The question addressed is at which pressure the effective hole mass of LiAlO2 (R-3m) comes to 1.63 mₑ, within 0.01 mₑ. It is answered with PBE+D3 calculations in SIESTA 5.4.2. Runs are possible only at the following settings: 0, 3, 6 and 12 GPa.

The first run, at 0 GPa, gives 1.75 mₑ. 6 GPa was chosen next and gave 1.70 mₑ. It was selected because the first run, made at an extreme setting, gave a value that was too high, which leaves only the settings on one side.

From a straight line through the two most recent results, the target is expected near 14.4 GPa. At 12 GPa, the closest available setting, 1.63 mₑ is obtained. At 12 GPa, the value of 1.63 mₑ lies within the tolerance of the target, and the search is ended after three runs.